At what pressure does the mean nearest-neighbour distance of MgO (rock salt) come to 2.114 Å, within 0.001 Å? Calculations with rigid-ion Morse in LAMMPS provide the answer. Only a fixed set of settings could be run, namely 0, 1.5, 3 and 4.5 GPa.

The starting point was 0 GPa, where the value came out as 2.120 Å. It is known that pressure usually brings the atoms closer together. Because the current value was too high, this pointed to 1.5 GPa as the next setting, and the run there gave 2.114 Å. The result meets the target of 2.114 Å within the tolerance, which ended the search after two runs.